This page tracks a search for the pressure that brings the band gap of BaZr2SnO6 (P4/mmm) to 3.123 eV within 0.009 eV, with each run done in CP2K at the rev-vdW-DF2 level. These calculations start from structures that had already been relaxed with PBEsol. Only the settings 0, 2, 4 and 8 GPa are available for runs, so the search is limited to these.

Starting from 2 GPa, the result is 3.153 eV. That is above the target. To see which way the value moves, we also ran at 8 GPa and obtained 3.209 eV. Drawing a straight line through the last two results puts the target near -1.2 GPa, so we run at 0 GPa, the closest setting available, and get 3.106 eV. We have to stop here without a match. The settings 0 GPa and 2 GPa sit next to each other, and their results bracket the target of 3.123 eV, but both miss it by more than the tolerance allows. The better one is 0 GPa, at 3.106 eV, and a straight line between them crosses the target near 0.7 GPa.